This study identifies, by calculation, the biaxial strain in its plane required for the minimum optical phonon frequency of TiSe2 (single layer) to equal 61 cm⁻¹ within 2 cm⁻¹. All runs use PET-MAD-S 1.6 as implemented in UPET. Runs are available exclusively at -3, -1.5, 0, +1.5 and +3 %, and no intermediate settings were examined.

The first calculation, at +1.5 %, gives 42 cm⁻¹. As the result lies below the target and the direction of change is not yet known, a second calculation is carried out at 0 %. It gives 49 cm⁻¹.

A linear estimate from the two latest runs gives approximately -2.6 %. Running at the nearest available setting, -3 %, yields 61 cm⁻¹. This value meets the target within the tolerance, and no further calculations are required.